At which strain along [0001] under uniaxial stress does the mean nearest-neighbour distance of GaInSbP (R3m) reach 2.509 Å, within 0.001 Å? rev-vdW-DF2 calculations in CP2K are used to find out. No settings other than -1.6, -0.8, 0 and +0.8 % can be run.

A first calculation at 0 % returns 2.514 Å. The search moves to -1.6 %, because the value is too high and stretching a crystal usually moves its atoms apart. The result there is 2.505 Å.

A linear estimate from the last two points gives about -0.89 %. The closest setting available, -0.8 %, gives 2.509 Å. The tolerance is met, and the search concludes.